# Finding a target volume per atom for HfTiPb2O6 (Pmm2) by varying the biaxial strain in the (001) plane

Using PBE in VASP, we calculate the volume per atom of HfTiPb2O6 (Pmm2) at several settings of the biaxial strain in the (001) plane, looking for the one that gives 14.001 Å³ within 0.010 Å³. Runs are available at 0, +0.8, +1.6 and +2.4 % and at no other settings.

The first run, at 0 %, gives 13.882 Å³. The result is too low, and stretching a crystal usually gives it more volume. Following that, we choose +0.8 % for the next run and obtain 13.920 Å³. A linear estimate from the last two runs points to about +2.51 %. The nearest setting available is +2.4 %, and there the result is 14.114 Å³. The straight line through our last two points crosses the target near +1.47 %. Running at +1.6 %, the closest setting, gives 14.005 Å³. That is within the tolerance, and no further runs are needed.